I tried to determine the thickness of a film with (111) faces at which CdF2 (fluorite) reaches a band gap of 2.954 eV, allowing a deviation of 0.006 eV. All runs were done with PBE in CP2K 2026.2. I could only run the calculations at 9.5, 12.7, 15.8 and 19 Å.

For a starting point I chose 9.5 Å. This gave 3.071 eV. Since I had started at one end of the range and the result was too high, I could only move in one direction. I chose 12.7 Å next, and it gave 3.016 eV. The last step went the right way but not far enough, so I went further on to 19 Å. This gave 2.956 eV. Because this result is within the tolerance of the target, I did not need any further runs.